# Adjusting biaxial strain in its plane to reach a target band gap in GeP (single layer)

For GeP (single layer), the biaxial strain in its plane is varied until the band gap comes to 1.651 eV within 0.004 eV, with each run calculated by WC in Quantum ESPRESSO 7.5. Relaxation of the structures had been done with LDA before this step. We can run the calculations at 0, +0.75, +1.5 and +2.25 %, and at no other settings.

A first run at +1.5 % comes out at 1.602 eV. As the value is below the target and the direction is not yet known, a run at +0.75 % follows. The result is 1.652 eV. That is close enough to 1.651 eV, and the search stops after two runs. By interpolation, the value would be exactly 1.651 eV at about +0.765 %.